We ask what pressure brings the band gap of BP (zinc blende) to 1.184 eV, allowing a deviation of 0.007 eV. The answer is sought through calculations with PBE in SIESTA 5.4.2. Runs are possible at no settings other than 0, 5, 10 and 20 GPa, so the question can be answered only to within the spacing of this set.

A first calculation at 10 GPa yields 1.248 eV.

The value so far lies above the target, but one run alone does not reveal the direction in which to move, so a second is made at 5 GPa, giving 1.282 eV.

A straight line through the last two runs reaches the target at about 19.4 GPa. The nearest available setting is 20 GPa, which gives 1.185 eV.

The result falls within the tolerance of the target, and the search is complete after three runs.